**Tuning the change in volume per atom of HfTi2MoN4 (P3m1) by pressure**

I want the pressure at which the change in volume per atom of HfTi2MoN4 (P3m1) reaches −0.83 %, within 0.10 %. I calculate it with PET-MAD-S 1.6 in UPET. The available settings are 1.5, 3, 4.5 and 6 GPa, and nothing in between.

First run, at 1.5 GPa: −0.59 %.

I started at one end of the available settings and the value was too high. Every remaining setting lies on one side. With 3 GPa the value is −1.16 %.

I found no setting within the tolerance. Between the neighbours 1.5 GPa and 3 GPa the result passes −0.83 %, at about 2.1 GPa if I draw a straight line. The nearer of the two is 1.5 GPa, with −0.59 %.